# The longitudinal speed of sound of crystals that contain indium: selection of a crystal with the wanted value

Which of 10 crystals that contain indium has a longitudinal speed of sound of 2.76 km/s, within 0.20 km/s? Candidates are calculated one after another with PET-OMat-S+D3(BJ) in UPET 0.3.1. From previous calculations, the volume per atom is available for each candidate. These values are given below.

```
candidate      structure  volume per atom (Å³)
InBi2SbTe4Se2         Cm                  30.4
InCuTeS               P1                  25.0
Ga3InSb4           P-43m                  30.3
AlInAsN3            P2_1                  13.0
ZnInCuSe3             Cm                  23.8
ScInN2                C2                  12.0
TaInC2            P6_3mc                  15.3
Sc7InN8             P2/m                  11.4
CsInP2S6            Imm2                  26.6
YSc3InN5              Cm                  12.2
```

Earlier results for crystals that contain indium show that those with a larger volume per atom mostly have a lower longitudinal speed of sound. This is used to guide the choice of candidates. First, Sc7InN8 is calculated. Its longitudinal speed of sound is 8.95 km/s. The result is too high. InBi2SbTe4Se2, whose volume per atom is larger at 30.4 Å³, follows and gives 2.86 km/s. This crystal is therefore the one that was sought, and the search ends.